## Minimum direct gap of WMoSeS3 (P3m1) as a function of biaxial strain in the (0001) plane

For WMoSeS3 (P3m1), the biaxial strain in the (0001) plane is to be found at which the minimum direct gap equals 0.69 eV to within 0.02 eV. The question is answered by calculations with rev-vdW-DF2, using CP2K. The crystal structures had been relaxed with PBE+D3(BJ) before these calculations. No settings other than -1.6, -0.8, 0 and +0.8 % were considered in the calculations.

At −1.6 %, the first run yields 1.01 eV.

The extreme setting used first gave too high a value. Consequently, only the settings on one side were left to be tried, and the run with 0 % followed, yielding 0.79 eV.

A straight line through the last two runs reaches the target at about +0.73 %. The nearest available setting is +0.8 %, which gives 0.69 eV.

This value lies within the tolerance, so the search was concluded after three runs.